# Reaching a target strain normal to the plane in Si12Ge3Sn (R3m) by adjusting the biaxial strain in the (0001) plane

Which biaxial strain in the (0001) plane gives Si12Ge3Sn (R3m) a strain normal to the plane of 0.773 %, within 0.070 %? Calculations with PET-MAD-S 1.6, carried out in UPET 0.3.1, settle this. Runs can be carried out at -1.5, -0.75, +0.75 and +1.5 %, and at no other setting.

Starting at +1.5 %, the calculation returns −0.678 %. So far the value is too low. The relevant fact is that a crystal that is stretched in a plane usually gets thinner across it. Accordingly, +0.75 % is tried next. Its result is −0.346 %. A linear estimate from the last two results points to about −1.78 %. The closest setting that can be used is −1.5 %. It yields 0.728 %. At −1.5 %, the value of 0.728 % lies close enough to 0.773 %. The search is complete after three runs.